# Strain along [0001] under uniaxial stress required for a target net spin moment per atom in V2CN (P-3m1)

At which strain along [0001] under uniaxial stress does the net spin moment per atom of V2CN (P-3m1) reach 0.130 μB, within 0.005 μB? This is answered with PBEsol calculations in Quantum ESPRESSO. Runs are available only at -2, -1, 0, +1 and +2 %.

At 0 % the result is 0.105 μB. The result falls short of the target, but one point does not fix the direction. Second run at -2 %: 0.133 μB. The target is 0.130 μB, and this result is within tolerance. The search ends after two runs. Interpolating between the runs gives about -1.79 % for exactly 0.130 μB.